This section asks which biaxial strain in the (001) plane gives Ba2SnO4 (I4/mmm) a minimum direct gap of 2.855 eV, within 0.010 eV. Each run is an LDA calculation in Quantum ESPRESSO 7.5. The crystal structures had been relaxed beforehand with PBEsol. The calculations are limited to a fixed set of settings, namely -1.5, 0, +1.5 and +3 %.

The search begins at 0 %, with a result of 2.938 eV. The value is above the target. One run alone cannot tell us the direction, so we try -1.5 % next and obtain 3.025 eV. From a linear estimate based on the last two runs, the target lies at about +1.4 %. Running at +1.5 %, the nearest available setting, yields 2.855 eV. This is close enough to the target of 2.855 eV, within the tolerance, and the search ends after three runs.